## Searching crystals that contain yttrium for a given band gap

Aim: among 14 crystals that contain yttrium, find one with a band gap of 0.902 eV, within 0.100 eV. Candidates are calculated one by one with AM05 in SIESTA. Before these calculations, each structure was relaxed using PBE.

Below are the candidates and their already known mean atomic mass.

| candidate | structure | mean atomic mass (u) |
|---|---|---|
| YCrO3 | Pnma | 37.78 |
| YAl2GaO6 | R32 | 30.86 |
| Li6LaYBi4 | P2/m | 92.11 |
| Y2Sc3AlN6 | P3m1 | 35.31 |
| Y2HfNbO7 | Cm | 51.02 |
| YPt2Pb2 | I4/mmm | 178.69 |
| Li6LaYAs4 | P2/m | 47.43 |
| Y3Al2BN6 | P3m1 | 34.63 |
| Y2ZrHfO7 | Cm | 50.87 |
| Y2AlGe2Sn | C2/m | 78.13 |
| Y2HfTiO7 | Cm | 46.92 |
| YRe2 | P6_3/mmc | 153.78 |
| YAl4Ga2InO12 | R3 | 32.15 |
| YInN2 | P4/nmm | 57.94 |

Earlier results suggest a rule for crystals that contain yttrium. Those with a higher mean atomic mass mostly show a smaller band gap, and the next candidate is picked accordingly.

First candidate: Y2Sc3AlN6. It gives 1.410 eV. Above the target, so the search moves to a higher mean atomic mass. Y2HfNbO7, with 51.02 u, gives 0.000 eV. A straight line through the two latest results meets the target at a mean atomic mass of about 40.97 u. YCrO3 (37.78 u) is the nearest still untried, and it gives 0.861 eV. The answer is YCrO3, at 0.861 eV. Three runs were needed.